Choosing the biaxial strain in the (0001) plane for a set volume per atom in Ga7As6P (R3m)

At which biaxial strain in the (0001) plane does the volume per atom of Ga7As6P (R3m) reach 22.90 Å³, within 0.06 Å³? Calculations with PBE in VASP answer this. Results can be obtained at -3.6, -2.4, -1.2 and 0 % only.

The first run is at 0 % and gives 23.31 Å³. So far the value is too high. It is known that stretching a crystal usually gives it more volume. This points to −1.2 % as the next setting. The result is 22.87 Å³. This matches the target of 22.90 Å³ within the tolerance. The search stops here. Interpolation between the runs puts exactly 22.90 Å³ at about −1.12 %.